**A search over the strain along [0001] under uniaxial stress for the mean nearest-neighbour distance of Ge7Pb (P3m1)**

The mean nearest-neighbour distance of Ge7Pb (P3m1) depends on the strain along [0001] under uniaxial stress, and the task is to find the setting at which it equals 2.541 Å within 0.002 Å. All calculations use PBE in VASP. Only the settings -2, -1, 0, +1 and +2 % are available for the runs.

Starting at 0 %, the calculation returns 2.533 Å. So far the value is too low. Since stretching a crystal usually moves its atoms apart, the next setting should lie on the side that corrects this, and +2 % was chosen. It gave 2.550 Å. Drawing a straight line through the last two runs places the target near +0.9 %. The closest setting that can be used is +1 %, and there the result is 2.542 Å. This is close enough to the target to end the search, which took three runs in total.